The task is to find, among 12 crystals of space group C2, a crystal with a volume per atom of 32.07 Å³. The tolerance is 0.80 Å³. The calculations use PET-OMat-S in UPET, one candidate at a time. We know the mean atomic mass of each candidate in advance. The table shows these values.

| candidate | mean atomic mass (u) |
|---|---|
| Al3InAg4Se8 | 78.69 |
| Mg3Zn3In4N8 | 46.69 |
| Si3Ge | 39.22 |
| YSc2Al3N6 | 28.65 |
| Si4Sn | 46.21 |
| AlGaIn2BSb5 | 94.60 |
| Mg2Cd2TeSe3 | 79.74 |
| Cd2Ge2As3P | 78.23 |
| TaNbC2 | 74.47 |
| Al3InAg4Te8 | 103.00 |
| AlBN2 | 16.45 |
| Ta2W2MoN5 | 89.56 |

Within crystals of space group C2, crystals with a higher mean atomic mass mostly show a larger volume per atom. This comes from earlier results. It guides which candidate we try.

The first crystal tried is Mg3Zn3In4N8. The result is 14.23 Å³. This is below the target. A higher mean atomic mass should help. Al3InAg4Te8 has a mean atomic mass of 103.00 u, and its result is 32.33 Å³. The result lies within the tolerance. So this is the crystal sought.